### Mo2SeS3 (P3m1): adjusting biaxial strain in the (0001) plane to reach a required minimum direct gap

Problem: determine the biaxial strain in the (0001) plane that gives Mo2SeS3 (P3m1) a minimum direct gap of 1.262 eV ± 0.040 eV. Method: LAK, as run in VASP 6.6.1. Before these calculations, the structures had been relaxed with a different method, PBE+D3(BJ). The admissible settings are -3, -1.5, 0, +1.5 and +3 %, and no values between them are computed.

The search starts at 0 %. The result there is 1.420 eV. The value is above the target. Since a single point gives no direction, a second run follows at -1.5 %. It gives 1.627 eV. The last two results, joined by a straight line, meet the target at about +1.1 %. At +1.5 %, the available setting closest to this, the result is 1.240 eV. Since this value is within the tolerance, no further run is needed. In total, the search took three runs.